## Finding the strain along [1-100] under uniaxial stress at which ZrCdO3 (R3c) reaches a target band gap

The task is to find the strain along [1-100] under uniaxial stress at which ZrCdO3 (R3c) has a band gap of 4.112 eV, to within 0.008 eV. Each run uses HSE06@PBE in GPAW 26.7.0. The crystal structures had been relaxed with PBEsol before these calculations. Runs can only be done at -3, -1.5, 0, +1.5 and +3 %. Nothing in between is available.

The search begins at 0 %, with a result of 4.169 eV.

The first value lies above the target. Which way to move is not yet known, so a second run follows at +3 %, with 4.038 eV.

A straight line through the two latest runs crosses the target at about +1.3 %. The run at +1.5 %, nearest to this, gives 4.109 eV.

The target of 4.112 eV is met within the tolerance, and the search finishes after three runs.